Task: find the pressure at which the mean nearest-neighbour distance of GaAs (zinc blende) reaches 2.4342 Å, within 0.0030 Å. Calculations use PBEsol in VASP. Calculations are restricted to the settings 0, 1.5, 3 and 6 GPa.

Starting at 0 GPa, the result is 2.4511 Å. The result so far is too high, and pressure usually brings the atoms closer together. On that basis the search continues with 3 GPa, which returns 2.4192 Å. A straight line through the two latest points meets the target near 1.6 GPa, so 1.5 GPa is chosen. Result: 2.4343 Å. This agrees with the target within tolerance, which ends the search.